# Searching among films that contain arsenic for a crystal with a chosen ionisation energy

The search covers 10 films that contain arsenic and looks for an ionisation energy of 6.003 eV, allowing 0.030 eV. Candidates are calculated singly with PBE0@PBE, using GPAW 26.7.0. A prior relaxation with r2SCAN provided the crystal structures on which these calculations are based. As a starting point, the workflow draws on earlier calculations of the band gap, listed here for every candidate.

| candidate | crystal structure | film | band gap (eV) |
|---|---|---|---|
| Al3SbAs2(110) | – | 12 Å, Sb at the surface | 1.71 |
| Ga3AlAs4(11-20) | P3m1 | 8.0 Å | 2.76 |
| Al2GaAs3(11-20) | P3m1 | 10.1 Å | 2.10 |
| Ga3As2P(100) | I-4m2 | 6.0 Å | 1.63 |
| Al4SbAs2P(11-20) | P3m1 | 10.2 Å | 2.33 |
| AlIn2AsP2(010) | Cm | 4.1 Å | 3.27 |
| Al2BAsP2(100) | Imm2 | 3.7 Å | 3.40 |
| Al3As2P(010) | Imm2 | 11.9 Å | 2.42 |
| BaAgAs(11-20) | P6_3/mmc | 9.0 Å | 1.57 |
| In2AsP(11-20) | P3m1 | 8.4 Å | 2.47 |

Since, among films that contain arsenic, the ionisation energy has mostly been higher where the band gap is larger, the workflow takes this into account when choosing the next candidate. For Al2BAsP2(100), the first crystal calculated, the ionisation energy is 6.566 eV. Since the result lies above the target, a crystal with a smaller band gap is taken next: Ga3AlAs4(11-20), at 2.76 eV, which gives 5.987 eV. This crystal is therefore the one the search was looking for, and the search ends after two runs.